To establish the strain along [1-100] under uniaxial stress that gives HfTaAl3C4 (P-6m2) a density of 8.01 g/cm³, within 0.01 g/cm³, a series of PBEsol calculations is run in the unnamed code. Calculations are available only at -1.6, -0.8, 0, +0.8 and +1.6 %.

Initially, a run is made at +0.8 %. It returns 7.94 g/cm³. Stretching a crystal usually lowers its density, as is known. As the value so far is too low, the search continues with 0 %, which produces 7.97 g/cm³.

A straight line through the last two runs reaches the target at about -1.07 %. The nearest available setting lies at -0.8 %, where the result is 8.00 g/cm³. This satisfies the tolerance. The search therefore ends, having required three runs in total.